Calculations with MACE-MPA-0 in MACE 0.3.16 are used to determine the biaxial strain in the (010) plane at which the mean nearest-neighbour distance of W3C (Pnma) equals 2.200 Å, within 0.002 Å. Calculations are available only at the following settings: -2.4, -1.6, -0.8 and 0 %.

Run 1 is made at -2.4 % and gives 2.180 Å.

It is known that stretching a crystal usually moves its atoms apart. As the value was too low, the search moved to -0.8 %, and the result was 2.201 Å.

This is within the tolerance, and the search was stopped after two runs.